## Finding the biaxial strain in the (0001) plane that gives SiO2 (P3_221) its target band gap

For SiO2 (P3_221), we are looking for the biaxial strain in the (0001) plane that gives a band gap of 6.649 eV within 0.007 eV. Each run is an r2SCAN calculation in GPAW. For now, the set of settings we can run is limited to -1, -0.5, 0, +0.5 and +1 %.

Starting from 0 %, we get 6.672 eV. That is too high, and one run doesn't tell us which way to go, so we tried +0.5 % next. It gives 6.636 eV. The search ends without a match. The target of 6.649 eV falls between the results for 0 % and +0.5 %, two neighbouring settings, yet both miss the tolerance. +0.5 % comes closest at 6.636 eV, and interpolating linearly puts the target at roughly +0.32 %.